Among 10 crystals that contain fluorine, one with a reflectance at 589 nm of 9.0 %, within 0.1 %, is sought. Calculations use HSE06 in VASP, for one candidate at a time. The band gap of each candidate is known from earlier calculations. The values are listed below.

<table>
<tr><th>candidate</th><th>structure</th><th>band gap (eV)</th></tr>
<tr><td>KCdF3</td><td>cubic perovskite</td><td>5.1</td></tr>
<tr><td>Ca4H7F</td><td>P-43m</td><td>2.2</td></tr>
<tr><td>VTlF8</td><td>Amm2</td><td>3.2</td></tr>
<tr><td>CsCdF3</td><td>cubic perovskite</td><td>5.3</td></tr>
<tr><td>CaF2</td><td>fluorite</td><td>9.3</td></tr>
<tr><td>CaHF</td><td>half-Heusler</td><td>6.2</td></tr>
<tr><td>TaTlF8</td><td>Amm2</td><td>3.3</td></tr>
<tr><td>NbTlF8</td><td>Amm2</td><td>3.3</td></tr>
<tr><td>CaHF</td><td>P4_222</td><td>4.6</td></tr>
<tr><td>TlSbF8</td><td>Amm2</td><td>2.9</td></tr>
</table>

The choice follows a trend seen in earlier results for crystals that contain fluorine. Those with a larger band gap mostly have a lower reflectance at 589 nm.

1. The first candidate is VTlF8. Its reflectance at 589 nm comes out at 6.7 %.
2. Too low. The next candidate should have a smaller band gap. Ca4H7F, at 2.2 eV, gives 9.0 %.

This meets the target of 9.0 %, so the search ends here.